Target ionisation energy within films with (001) faces that contain oxygen

Calculations with r2SCAN in VASP, one candidate at a time, look for an ionisation energy of 8.70 eV within 0.10 eV among 12 films with (001) faces that contain oxygen.

Known mean nearest-neighbour distances of the candidates, taken from earlier calculations, are listed below.

| candidate | crystal structure | film | mean nearest-neighbour distance (Å) |
|---|---|---|---|
| NaIO4(001) | I4_1/a | 5.9 Å | 1.8793 |
| Al2Ge2O7(001) | C2/c | 9.1 Å | 1.7419 |
| SiGeO4(001) | C2 | 12.7 Å | 1.6377 |
| Ta2O5(001) | C2/c | 10.7 Å | 1.8628 |
| MgZnO2(001) | I4_1/amd | 4.3 Å | 2.1019 |
| MgHf2O5(001) | Cmcm | 15.5 Å | 1.9723 |
| Al4GeO8(001) | C2/m | 7.6 Å | 1.7785 |
| GeO2(001) | rutile | 5.8 Å | 1.7912 |
| TiO2(001) | C2/m | 18.8 Å | 1.8564 |
| HfSnO4(001) | P2_1/m | 13.6 Å | 2.0527 |
| HfO2(001) | Pnma | 6.5 Å | 2.0477 |
| SrWO4(001) | I4_1/a | 8.9 Å | 1.9197 |

For films with (001) faces that contain oxygen, earlier results link a larger mean nearest-neighbour distance mostly to a lower ionisation energy. The choice of candidates follows this.

Starting with HfO2(001): ionisation energy 7.14 eV. Below the target, so a smaller mean nearest-neighbour distance is tried next. NaIO4(001), at 1.8793 Å, gives 8.66 eV. This crystal is the one looked for, and the search ends here.